Task: find the pressure at which the density of BaSrTi2O6 (Pmm2) reaches 5.862 g/cm³, within 0.010 g/cm³. Calculations use PBEsol in VASP. We can run at 0, 3, 6 and 9 GPa and at no other setting.

Start at 0 GPa. Result: 5.656 g/cm³.

Current result: too low. From physics, pressure raises the density. So the search moves to 6 GPa. Result: 5.859 g/cm³.

This falls within the tolerance, and the search is done.